**Finding the share of Si replaced by Ge that gives Si3N4 (I-43d) the wanted formation energy**

We look for the share of Si replaced by Ge that gives Si3N4 (I-43d) a formation energy of −0.61 eV/atom, within 0.05 eV/atom, using LDA calculations in CP2K. You may choose from 0, 16.7, 50, 83.3 and 100 %, and no other settings are possible.

At 100 %, the first run gives −0.42 eV/atom. Since the starting setting was an extreme one and its result came out too high, the search can only move in one direction. Trying 50 % gives −0.92 eV/atom. From a linear estimate based on the last two runs, the target lies near 81 %. The closest setting we can use is 83.3 %, giving −0.59 eV/atom. That is close enough to −0.61 eV/atom to lie within the tolerance, so the search stops after three runs.